### Finding the share of Rb replaced by Cs that gives Rb (bcc) the wanted density

We look for the share of Rb replaced by Cs at which Rb (bcc) has a density of 2.027 g/cm³, within 0.020 g/cm³, and run PET-OMAD-S calculations in UPET 0.3.1 to find it. We pick the answer from 0, 25, 50, 75 and 100 %, because those are the only settings we can run.

At 25 %, the first calculation yields 1.789 g/cm³. Since the value is too low and one point gives no direction, we add a run at 50 %, which yields 1.882 g/cm³.

The linear estimate from the last two runs points to about 89 %, so we run the nearest setting, 100 %, and get 2.112 g/cm³. A straight line through the last two points meets the target at roughly 82 %. At 75 %, the nearest setting, we get 2.035 g/cm³. That is within the tolerance, so no further runs are needed.